For InCuTeO (Pmm2), we search for the pressure that yields a lattice parameter c of 5.3197 Å, allowing a deviation of 0.0050 Å. Each trial is a calculation with PBEsol in VASP. The calculations, however, can only be carried out at 0, 0.5, 1 and 2 GPa, and at no other settings.

We begin at 0 GPa, where the calculation yields 5.3315 Å. The result up to this point is too high. It is known that pressure usually shortens the lattice parameters, so the setting has to be shifted accordingly, and with 1 GPa the calculation gives 5.2813 Å. Since the runs at 0 GPa and 1 GPa bracket the target, we choose 0.5 GPa, which lies between them, and obtain 5.3068 Å. In the end, no setting qualifies. The target of 5.3197 Å falls between the results for the adjacent settings 0 GPa and 0.5 GPa, and both lie outside the tolerance. The closest result belongs to 0 GPa, namely 5.3315 Å, and linear interpolation between the two indicates that the target would be met at about 0.24 GPa.

To close this part, the table below summarizes every run in the sequence in which it was carried out.

<table>
<tr><th>pressure (GPa)</th><th>c (Å)</th></tr>
<tr><td>0</td><td>5.3315</td></tr>
<tr><td>1</td><td>5.2813</td></tr>
<tr><td>0.5</td><td>5.3068</td></tr>
</table>